Which of the films that contain tin has the required surface energy

Among 8 films that contain tin, we want the one whose surface energy lies within 0.040 J/m² of 0.853 J/m². We calculate the surface energy for one candidate at a time with MACE-MPA-0, using MACE. The mean nearest-neighbour distances of the candidates, known from earlier calculations, are as follows:

```
candidate	crystal structure	film	mean nearest-neighbour distance (Å)
MgAu2Sn2Pb(11-20)	R3m	4.6 Å	2.7602
Si6SnPb(11-20)	R3m	8.2 Å	2.4464
MgSn2O5(001)	Cmcm	15.3 Å	2.0162
Ni3Cu2Sn2(001)	C2/m	9.7 Å	2.4459
ZnFeNiSn(110)	P4mm	8.6 Å	2.5510
PbSnS2(110)	Pmc2_1	11.9 Å	2.6736
CuAg2Sn(100)	Pmn2_1	4.6 Å	2.7664
Zr2NiPtSn2(11-20)	R3m	4.4 Å	2.6028
```

For films that contain tin, previous results indicate that the surface energy mostly falls as the mean nearest-neighbour distance rises: a larger mean nearest-neighbour distance tends to mean a lower surface energy. The choice of candidate follows this trend.

The first candidate is PbSnS2(110), and its surface energy comes out at 0.149 J/m². That is below the target, so the next candidate should have a smaller mean nearest-neighbour distance: Ni3Cu2Sn2(001), whose mean nearest-neighbour distance is 2.4459 Å. It gives 1.016 J/m². The last two results, joined by a straight line, indicate a mean nearest-neighbour distance of about 2.4887 Å. The next candidate is therefore Si6SnPb(11-20), whose mean nearest-neighbour distance of 2.4464 Å is closest, and the calculation gives 0.638 J/m². Result of the search: no match. The values computed so far, read against the search rule, place the required mean nearest-neighbour distance between 2.4459 Å and 2.4464 Å. None of the candidates we have not yet tried lies in that range. The value for Ni3Cu2Sn2(001), 1.016 J/m², was the closest.